This search went through 8 crystals of space group P4/mmm that contain rhodium to find one with a degree of spin polarisation near the Fermi level of 27.85 %, within 3.00 %, with the degree of spin polarisation near the Fermi level obtained for each candidate in turn from PBEsol calculations in FLEUR. The table below gives the mean atomic mass of every candidate, which was known beforehand.

| candidate | mean atomic mass (u) |
|---|---|
| GdIn5Rh | 119.2 |
| Rh2Pb2O5 | 77.8 |
| Co2NiRh | 69.9 |
| Co2RhW | 101.2 |
| DyIn5Rh | 119.9 |
| Al4CoNiRh2 | 53.9 |
| Cu2PtRh | 106.3 |
| SmIn5Rh | 118.2 |

Earlier results for crystals of space group P4/mmm that contain rhodium showed that those with a higher mean atomic mass mostly had a higher degree of spin polarisation near the Fermi level, and this guided the choice of candidates.

The search began with Rh2Pb2O5. Its degree of spin polarisation near the Fermi level was calculated as 21.60 %.

The result was below the target, and we moved to a higher mean atomic mass with Co2RhW (101.2 u), which gave 0.79 %.

Against expectation from the rule of thumb, the value for Co2RhW moved away from the target, so other factors besides mean atomic mass played a part. The search was continued. Since the value was too low, the next candidate had a higher mean atomic mass. This was DyIn5Rh, with a mean atomic mass of 119.9 u, and it gave 88.30 %.

A straight line through the last two results put the target at a mean atomic mass of about 107.0 u. Of the candidates left, Cu2PtRh came nearest, at 106.3 u, and it gave 25.97 %.

This was the crystal we had been looking for, and the search ended there.